Using biaxial strain in the (100) plane to adjust the density of B2AsN (P-4m2)

The question is this. At which biaxial strain in the (100) plane does the density of B2AsN (P-4m2) reach 4.83 g/cm³, within 0.01 g/cm³? We answer it with calculations using PBE in CP2K. The choice is restricted. Runs are possible at -1, 0, +1 and +2 %, and not at values in between.

The first run, at 0 %, gives 4.75 g/cm³. Here the result is too low. Since stretching a crystal usually lowers its density, we can tell where to look rather than guess. The next run uses −1 %, and it yields 4.83 g/cm³. This meets the target of 4.83 g/cm³ within the tolerance. The search took two runs.